Here we're looking for the biaxial strain in the (10-10) plane that gives MgCdS2 (P3m1) a density of 3.47 g/cm³, within 0.01 g/cm³. The calculations are done with PET-OMAD-S in UPET 0.3.1. We can only run it at -1, 0, +1 and +2 %, so those are the settings to pick from.

First try: +1 %, which gives 3.50 g/cm³. The value so far is too high, and we know that stretching a crystal usually lowers its density. That points us to +2 %, which gives 3.47 g/cm³. This result meets the target within the tolerance, and with two runs made, we're finished.